## Finding the biaxial strain in the (001) plane that gives BiCl3 (ReO3 type) a chosen minimum direct gap

We want to find the biaxial strain in the (001) plane at which the minimum direct gap of BiCl3 (ReO3 type) reaches 0.93 eV, within 0.02 eV. To answer this, we run PBEsol calculations in Quantum ESPRESSO. Only the following settings can be computed: -2, -1, 0, +1 and +2 %.

Our starting point is 0 %. There the result is 1.05 eV. That lies above the target. To see which direction helps, we add a run at +1 %, and obtain 1.08 eV. Since the last change went in the wrong direction, we turn to −1 %, on the opposite side. The result is 0.92 eV. This is within the tolerance, so the search ends here. An interpolation between the runs places 0.93 eV exactly at about −0.92 %.